We used the unnamed code with PBEsol to work out which pressure gave Sc2AlInO6 (R3) a volume per atom of 10.800 Å³, allowing 0.020 Å³ either way. Only the settings 0, 2, 4 and 6 GPa are admissible for the calculations.

At 0 GPa, the starting point, the calculation gave 11.028 Å³. Since pressure lowers the volume per atom, and our value was too high, we went to 2 GPa next. It came out at 10.914 Å³. Going by a straight line through the two latest results, the target sat at roughly 4.0 GPa. The closest setting on offer was 4 GPa, which came out at 10.805 Å³. That fell inside the tolerance, and we were done after three runs.